Finding the biaxial strain in the (0001) plane at which C (R-3m) reaches a chosen density

Using tblite with GFN1-xTB, several runs were made to find the biaxial strain in the (0001) plane at which C (R-3m) has a density of 2.385 g/cm³, allowing a difference of 0.008 g/cm³. Only a fixed set of settings is available for the runs, namely -3.6, -2.4, -1.2 and 0 %.

At 0 %, the first calculation gives 2.334 g/cm³.

The current result is too low. From physics it is known that stretching a crystal usually lowers its density. Following this, the next run used -1.2 % and gave 2.385 g/cm³.

This is within the tolerance of the target, so the search ends here.